The question is which of 11 point defects in crystals that contain oxygen has a change in volume per atom of 0.53 %, within 0.10 %. The change in volume per atom is calculated for one candidate at a time with PBEsol in VASP.

The distance to the site's neighbours of each candidate is known from earlier calculations and is listed below.

| candidate | crystal structure | defect | mean distance to neighbours (Å) |
|---|---|---|---|
| ZrHf3O8 | P-4m2 | 8.33% Bi | 2.20 |
| ZrWCO | R3m | Nb-doped, cell of 28 atoms | 2.20 |
| HfO2 | P4_2/nmc | 25% F, −3% biaxial strain in the (001) plane | 2.23 |
| KNbO3 | R3m | W-doped, cell of 35 atoms | 1.94 |
| SiO2 | rutile | 6.25% H | 1.84 |
| ScTaO4 | Pc | Nb-doped, cell of 24 atoms | 2.06 |
| GeFe2O4 | spinel | Al-doped, cell of 28 atoms | 1.78 |
| Li2HfVO4 | P4/mmm | 25% Ag | 2.29 |
| Zn2Al3GaO8 | R-3m | N-doped, cell of 28 atoms | 1.95 |
| Al2CuO4 | spinel | In-doped, cell of 28 atoms | 2.02 |
| Zr3HfO8 | I-42m | Ti-doped, cell of 24 atoms | 1.88 |

In earlier results for point defects in crystals that contain oxygen, the changes in volume per atom and distances to the site's neighbours mostly rise together: a larger distance to the site's neighbours goes with a larger change in volume per atom. The search draws on this.

The search starts with Li2HfVO4 with 25% Ag, for which the calculation gives 5.69 %. Since the value exceeds the target, the next candidate should have a smaller distance to the site's neighbours. The calculation for Ti-doped Zr3HfO8, whose distance to the site's neighbours is 1.88 Å, gives -0.68 %. Joining the last two results by a straight line places the target near a distance to the site's neighbours of 1.96 Å. Among the candidates left, N-doped Zn2Al3GaO8 (1.95 Å) is the closest, and its calculation yields 0.47 %. This lies within the tolerance, and the crystal is accordingly the one being looked for.